The biaxial strain in the (001) plane at which SiGeN2O (Cm) reaches the wanted density

The aim was a density of 3.91 g/cm³ for SiGeN2O (Cm), within 0.01 g/cm³, by adjusting the biaxial strain in the (001) plane. All runs were PBEsol calculations in GPAW. We can run at -3.6, -2.4, -1.2 and 0 %, but not at anything in between or beyond those.

The first run, at 0 %, gave 3.70 g/cm³. So far the value had come out too low. As stretching a crystal usually lowers its density, the sensible next step was −2.4 %, and that run gave 3.84 g/cm³. Fitting a straight line to the last two runs points to about −3.6 %. The run at −3.6 %, as close to that as the settings allow, gave 3.91 g/cm³. That falls within the tolerance, so no further runs were needed.